Volume per atom of NiPtSiGe (Pm) as a function of biaxial strain in the (100) plane

For NiPtSiGe (Pm), we look for the biaxial strain in the (100) plane that gives a volume per atom of 14.819 Å³ within 0.020 Å³. The volume per atom is calculated with PBE, using CP2K. The available settings are 0, +1, +2 and +3 %. Values between them cannot be run.

At +3 %, the first run gives 15.130 Å³. At this point the result is too high. It is known that stretching a crystal usually gives it more volume. Applying this, the next setting is +2 %, and the run gives 14.971 Å³. A linear estimate from the last two runs puts the target near +1.0 %. We use the closest available setting, +1 %. It gives 14.807 Å³. The result meets the target of 14.819 Å³ within the tolerance. The search stops here.

The following table summarizes every run above, listed in the sequence in which it was done.

| strain (%) | volume per atom (Å³) |
|---|---|
| 3 | 15.130 |
| 2 | 14.971 |
| 1 | 14.807 |